Our target is a band gap of 0.84 eV for GaInS2 (P-6m2), with a tolerance of 0.02 eV. The quantity to vary is the strain along [0001] under uniaxial stress. Calculations are done with PBE+D3 in SIESTA. Only the settings -3, -1.5, 0, +1.5 and +3 % are available for the calculations.

We begin at +3 %. The result is 1.15 eV. The first setting lies at the end of the range. Its value is too high. So the search continues on the one side that is left, with +1.5 %. This gives 1.05 eV. From the last two points, a straight line predicts the target at roughly −1.7 %. We choose −1.5 %, which is closest. The result is 0.83 eV. The value matches the target within the tolerance. The search is complete after three runs.